The target is a Fermi velocity of 6.57 ×10⁵ m/s for HfTiCN (P4/mmm), within 0.01 ×10⁵ m/s, and the variable to adjust is the biaxial strain in the (001) plane. Each run was a calculation with PBE in FLEUR. For this part of the report, the only settings that could be modelled were 0, +0.5, +1 and +1.5 %.

The first run, at 0 %, gives 6.71 ×10⁵ m/s. The first run used the setting at one end of the available range, and the value it gave was too high. This meant that only the settings on one side of it were left to try, so the next run used +1 %, which gave 6.61 ×10⁵ m/s.

A straight line through the last two runs reaches the target at about +1.40 %. The nearest available setting is +1.5 %, which gives 6.57 ×10⁵ m/s. The result is within the tolerance of the target, so the search finished after three runs.